# Matching a required substitution energy within a set of point defects in crystals that contain aluminium

Let us find, among 15 point defects in crystals that contain aluminium, one whose substitution energy is 0.531 eV within 0.100 eV. We calculate the candidates one by one with PET-OMAD-S in UPET. The table below lists the change in volume per atom of each candidate, known from earlier calculations.

| candidate | crystal structure | defect | change in volume (%) |
|---|---|---|---|
| Ti2NbAl9 | C2/m | Ge-doped, cell of 36 atoms | -0.4 |
| Zr4AlCdC2 | P-6m2 | Ga-doped, −0.75% biaxial strain in the (0001) plane, cell of 32 atoms | -0.3 |
| AlIn2As3 | Imm2 | Pb-doped, cell of 30 atoms | 2.4 |
| Ta6AlSiC4 | P-6m2 | Ge-doped, cell of 48 atoms | 0.2 |
| AlGa2P3 | P3m1 | Sn-doped, cell of 24 atoms | 2.0 |
| Al5AsP4 | R3m | S-doped, cell of 40 atoms | -0.8 |
| AlGa5As6 | P3m1 | Pb-doped, cell of 36 atoms | 2.0 |
| Al2GaInN4 | R3m | Sc-doped, cell of 32 atoms | -0.8 |
| Al4SbAs2P | P-42m | Se-doped, cell of 32 atoms | 0.7 |
| AlP | zinc blende | Ga-doped, cell of 32 atoms | -0.1 |
| MnAl12 | Im-3 | Cd-doped, cell of 26 atoms | 1.4 |
| CrAl10W | P312 | Ge-doped, cell of 36 atoms | 0.2 |
| AlGaO3 | R32 | Ge-doped, cell of 40 atoms | 0.7 |
| Li2AlGa2Ge | Cm | Cd-doped, cell of 24 atoms | 1.6 |
| AlBAs2 | R3m | Si-doped, cell of 28 atoms | 3.1 |

For point defects in crystals that contain aluminium, earlier results show the change in volume per atom and the substitution energy mostly rising together, so a larger change in volume per atom suggests a higher substitution energy. That guides our choice. First up is Sn-doped AlGa2P3, with a result of 0.877 eV. That's above the target. Next is Cd-doped Li2AlGa2Ge, whose change in volume per atom is smaller at 1.6 %, and it gives 0.468 eV. The result is close enough, so the search can stop here with this crystal.